This example searches among 13 crystals of space group Imm2. The goal is a band gap of 1.472 eV, within 0.100 eV. Each run calculates one candidate with PBEsol in GPAW 26.7.0. The mean atomic mass of each candidate is already known. It is listed below.

<table>
<tr><th>candidate</th><th>mean atomic mass (u)</th></tr>
<tr><td>AlGa2P3</td><td>43</td></tr>
<tr><td>BaCaZr2O6</td><td>46</td></tr>
<tr><td>Pt3Ru</td><td>172</td></tr>
<tr><td>MgZn2O3</td><td>34</td></tr>
<tr><td>GeBi2Te3Se</td><td>136</td></tr>
<tr><td>Ga5As3P2</td><td>64</td></tr>
<tr><td>TiSiO4</td><td>23</td></tr>
<tr><td>TaVP2</td><td>73</td></tr>
<tr><td>In2BSb2As</td><td>93</td></tr>
<tr><td>CaAl2Ga2</td><td>47</td></tr>
<tr><td>Zn2CdSnO4</td><td>53</td></tr>
<tr><td>SrCaNb2O6</td><td>41</td></tr>
<tr><td>Al2Ga3Sb5</td><td>87</td></tr>
</table>

What do earlier results tell us? For crystals of space group Imm2, the band gap is mostly smaller when the mean atomic mass is higher. We pick candidates with this in mind. We start with GeBi2Te3Se. The result is 0.000 eV. Too low. We move to a lower mean atomic mass and choose In2BSb2As (93 u). This gives 0.000 eV. The value falls short of the target. Next is CaAl2Ga2, with a lower mean atomic mass, namely 47 u. The calculation gives 0.000 eV. This is too low. So we pick a crystal with a lower mean atomic mass: TiSiO4, with 23 u. It gives 3.973 eV. The last two results define a straight line. On it, the target falls at a mean atomic mass of about 38 u. SrCaNb2O6 comes closest, with 41 u, and gives 0.000 eV. A linear estimate from the last two results gives a mean atomic mass of about 34 u. Among the crystals left, MgZn2O3 is nearest, at 34 u. There we get 1.402 eV. The search ends here, since this crystal is the one we looked for.